The Fermi velocity of VZn3 (Cu3Au type) depends on the pressure. We look for the pressure at which it equals 3.95 ×10⁵ m/s, within 0.01 ×10⁵ m/s. All runs use LDA in SIESTA. The allowed settings are 0, 2, 4 and 8 GPa, and no others.

A first calculation at 4 GPa yields 4.03 ×10⁵ m/s. We are above the target. To find the direction, we make a second run at 8 GPa. It yields 4.12 ×10⁵ m/s. From the last two points, a straight line predicts the target at roughly 0.4 GPa. We choose 0 GPa, which is closest. The result is 3.92 ×10⁵ m/s. A straight line through the last two runs reaches the target at about 1.2 GPa. The nearest available setting is 2 GPa. It gives 3.97 ×10⁵ m/s. Look at the neighbouring settings 0 GPa and 2 GPa. Their results bracket 3.95 ×10⁵ m/s. Both miss the tolerance. The best available choice is 2 GPa, at 3.97 ×10⁵ m/s. Interpolating linearly gives an estimate of about 1.2 GPa.